## Picking one of the crystals of space group R32 by its longitudinal speed of sound

Goal: find which of 10 crystals of space group R32 has a longitudinal speed of sound of 6.44 km/s, within 0.10 km/s. We calculate the longitudinal speed of sound one candidate at a time with MACE-MPA-0+D3(BJ) in MACE. Earlier calculations supply the mean nearest-neighbour distance of the candidates. They appear in the following table.

| candidate | mean nearest-neighbour distance (Å) |
|---|---|
| LuScO3 | 2.1184 |
| AlInS3 | 2.4409 |
| ScAlO3 | 1.9584 |
| SrTi2B2O7 | 1.5821 |
| YGaO3 | 2.0769 |
| AlInO3 | 1.9749 |
| YAlS3 | 2.4723 |
| MgSiO3 | 1.8424 |
| YAlO3 | 2.0139 |
| AlGaSe3 | 2.5130 |

The choice follows a trend from earlier results: in crystals of space group R32, the mean nearest-neighbour distance and longitudinal speed of sound mostly move in opposite directions, so a larger mean nearest-neighbour distance points to a lower longitudinal speed of sound.

First candidate: AlInO3. Its longitudinal speed of sound comes out at 7.28 km/s.

Since the value is too high, we try LuScO3, which has a larger mean nearest-neighbour distance (2.1184 Å). Result: 6.24 km/s.

The linear estimate from the last two results points to a mean nearest-neighbour distance near 2.0908 Å. The closest remaining candidate is YGaO3, at 2.0769 Å. Result: 6.67 km/s.

End of search: three runs give no match. Going by the rule and the results, the wanted crystal needs a mean nearest-neighbour distance from 2.0769 Å to 2.1184 Å. The remaining candidates all lie outside that window, and LuScO3 comes closest with 6.24 km/s.